## Crystals that contain mercury: identification of a crystal with a specified mean nearest-neighbour distance

One candidate at a time, PBEsol calculations in SIESTA 5.4.2 are used to find which of 12 crystals that contain mercury reaches a mean nearest-neighbour distance of 2.64 Å, to within 0.03 Å.

Already available for all candidates is the mean atomic mass:

```
candidate,mean atomic mass (u)
GaCuHg2Te4 (I-4),131
Cd2HgCl6 (Immm),71
Cd3HgTe4 (P3m1),131
ZnHg2S3 (P3m1),94
Sr2HgN2 (I4/mmm),81
MgZn2HgO4 (P3m1),52
Ga2HgSe4 (I-4),94
Hg5Te3S2 (I4/mmm),145
CdHgTeS (P3m1),118
Cd2HgC3N6 (C2/m),45
ZnHg7Te5Se3 (R3m),147
MgHg3O4 (Cmmm),86
```

For crystals that contain mercury, a higher mean atomic mass has mostly been found together with a larger mean nearest-neighbour distance in earlier results. The next candidate was selected on this basis.

ZnHg7Te5Se3 is calculated first: 2.73 Å.

This is too high, so a crystal with a lower mean atomic mass is taken next: Hg5Te3S2, with 145 u. It gives 2.80 Å.

Contrary to expectation, Hg5Te3S2 lies further from the target. So the mean atomic mass alone does not decide the outcome, and the search goes on. Since the result is too high, GaCuHg2Te4 follows, its mean atomic mass being lower at 131 u. It gives 2.62 Å.

With this result the search ends, since this crystal is the one being looked for.